At what biaxial strain in the (100) plane does the density of CdPb3Te4 (Imma) come to 8.22 g/cm³, within 0.02 g/cm³? To find out, calculations were run with PET-OMAD-S in UPET 0.3.1. Calculations are available only at the settings -2.4, -1.6, -0.8 and 0 %.

Starting at 0 %, the calculation produces 8.11 g/cm³.

At this stage the value was too low. It is known that stretching a crystal usually lowers its density. The search therefore turned to -1.6 %, and the result was 8.35 g/cm³.

A straight line through the last two runs reaches the target at about -0.73 %. The nearest available setting is -0.8 %, which gives 8.23 g/cm³.

This is close enough to the target of 8.22 g/cm³, and the search stops.